## Selecting crystals that contain oxygen by their elastic constant C44: a worked example

The question is which of 10 crystals that contain oxygen reaches an elastic constant C44 of 14.21 GPa, to within 2.00 GPa. Each candidate is calculated separately with SevenNet-0, using SevenNet.

The table below lists the volume per atom for each candidate. These values come from earlier calculations.

```
candidate	structure	volume per atom (Å³)
Rb2PbSeSO6	R-3m	19.2
Sr4As2O	I4/mmm	28.0
CaSnSO2	P4/mmm	16.7
Cs2LuTa2O8	P4/mmm	17.7
Mg2ZrGeO6	R3	11.0
CsLaPb2O6	P4/mmm	16.2
Li2NbVO6	R3	10.5
YAlO3	cubic perovskite	10.3
GaBiO3	R32	13.3
Na2FeCoO4	P-3m1	10.9
```

The choice is guided by earlier results for crystals that contain oxygen. In these, the crystals with a larger volume per atom mostly have a lower elastic constant C44.

The first calculation is for YAlO3 and gives 110.11 GPa.

The value exceeds the target, so a crystal with a larger volume per atom comes next. For Sr4As2O, with 28.0 Å³, the result is 14.11 GPa.

No further crystals need to be checked, because this result is within the tolerance. This crystal is the one that was looked for.